# Biaxial strain in the (0001) plane as a control on the volume per atom of ZnS (wurtzite)

The aim is to find the biaxial strain in the (0001) plane at which ZnS (wurtzite) attains a volume per atom of 19.59 Å³, to within 0.04 Å³. Calculations with r2SCAN in VASP 6.6.1 provide the answer. Runs are available at -1, 0, +1 and +2 % and at no other settings.

The search starts at -1 %, where the result is 19.28 Å³. The search now has a value that is too low. Because stretching a crystal usually gives it more volume, it turns to 0 %, and this run produces 19.57 Å³. The value now falls within the tolerance, which ends the search after two runs.